## Matching a target effective electron mass within a set of crystals that contain barium

The task is to pick, from 12 crystals that contain barium, a crystal whose effective electron mass is 0.718 mₑ, within 0.010 mₑ. The effective electron mass is computed with r2SCAN+D3(BJ) in GPAW 26.7.0, one candidate after another. For each candidate we already have the band gap from earlier calculations:

```
candidate  structure  band gap (eV)
BaNa2S2        P-3m1          3.509
BaLi2S2        P-3m1          3.098
K2BaS2         P-3m1          3.224
BaF2        fluorite          7.402
BaCuSeF       P4/nmm          1.732
BaCaO2         P-6m2          3.020
BaS        rock salt          2.501
BaP2H4O4        Ccce          5.504
BaCuSF        P4/nmm          1.877
BaO           P4/nmm          3.920
BaAg2S2        P-3m1          1.326
BaPbF4        P4/nmm          4.582
```

Among crystals that contain barium, the earlier results show a trend: a larger band gap mostly comes with a larger effective electron mass. This tells us where to look.

1. First up is BaO, and its effective electron mass is 0.698 mₑ.
2. This is too low. Going to a larger band gap leads to BaPbF4, at 4.582 eV, which gives 0.592 mₑ.
3. The rule of thumb fails for BaPbF4, whose result is further off. The band gap is only part of the picture, so the search continues. Since the result is too low, I moved to a crystal with a larger band gap, namely BaP2H4O4 (5.504 eV), which gives 0.718 mₑ.

So this is the one, and the search ends after three runs.